## Tuning the density of states near the Fermi level of Ta3Al5 (Pmmm) by biaxial strain in the (001) plane

At what biaxial strain in the (001) plane does the density of states near the Fermi level of Ta3Al5 (Pmmm) reach 0.532 states/eV per atom, within 0.005 states/eV per atom? Calculations with PBEsol in FLEUR were used to find out. The crystal structures were relaxed beforehand with PBE, a different method from the one used for the values here. Bear in mind that we can only look at -2, -1, 0, +1 and +2 %, since those are the settings for which runs can be done here.

A first calculation at 0 % yields 0.509 states/eV per atom. Too low so far, and one point is not enough to choose a direction. The second run, at +2 %, gives 0.559 states/eV per atom.

A straight line through the last two runs reaches the target at about +0.9 %. The nearest available setting is +1 %, which gives 0.534 states/eV per atom. That is close enough to the target of 0.532 states/eV per atom, and the search ends.

The following table gathers the runs described above, listed in the sequence in which they were made.

| strain (%) | DOS within 0.2 eV of the Fermi level (states/eV per atom) |
|---|---|
| 0 | 0.509 |
| 2 | 0.559 |
| 1 | 0.534 |